## Selecting a crystal from crystals of four elements by its formation energy

The task is to find, among 8 crystals of four elements, a crystal with a formation energy of −1.8871 eV/atom to within 0.0600 eV/atom. Each candidate is calculated in turn with PBEsol in VASP.

Values of the mean nearest-neighbour distance from earlier calculations are available for all candidates and appear in the table that follows.

```
candidate    structure  mean nearest-neighbour distance (Å)
MgCd4Se4S         Imm2                                2.584
GaAuTeS           Aem2                                2.433
K2TaNbO6        P4/mmm                                2.157
Ti4AlSbC2        P-6m2                                2.305
Na2Ag2TeSe        P4mm                                2.882
Be4CdSe3S2       I-4m2                                2.213
Fe2Co6NiSi3     I4/mmm                                2.377
BaHfIn2O6       P4/mmm                                2.195
```

Among crystals of four elements, a larger mean nearest-neighbour distance has mostly gone with a higher formation energy in earlier results, which helped direct the search.

For the first candidate, Fe2Co6NiSi3, the calculation gives −0.3975 eV/atom. To bring the result down, we choose a crystal with a smaller mean nearest-neighbour distance, K2TaNbO6 at 2.157 Å, which gives −2.7013 eV/atom. A straight line through the last two results puts the target at a mean nearest-neighbour distance of about 2.235 Å. Of the remaining candidates, Be4CdSe3S2 comes closest (2.213 Å), and it gives −0.7975 eV/atom. The straight line through the last two points reaches the target at a mean nearest-neighbour distance near 2.181 Å, and BaHfIn2O6, whose mean nearest-neighbour distance of 2.195 Å is closest among those left, yields −1.8662 eV/atom. Since this result lies within the tolerance, the crystal is the one sought, and no further candidates were needed.